For GaP (zinc blende), a surface energy of 0.750 J/m² is targeted, with a tolerance of 0.001 J/m². The thickness of a film with (110) faces is varied, and each setting is calculated with PBE in Quantum ESPRESSO 7.5. The calculations are available only at the following settings: 3.9, 7.8, 11.7 and 15.6 Å.

The initial setting is 7.8 Å. It gives 0.737 J/m². The first value falls below the target. A second run at 3.9 Å is needed to find the direction, and it gives 0.571 J/m². The change led away from the target. Reversing direction, the next run is at 11.7 Å. It gives 0.748 J/m². A larger step in the same direction is needed. The run at 15.6 Å gives 0.750 J/m². The result meets the target of 0.750 J/m² within the tolerance. No further run is needed, and the search ends after four runs.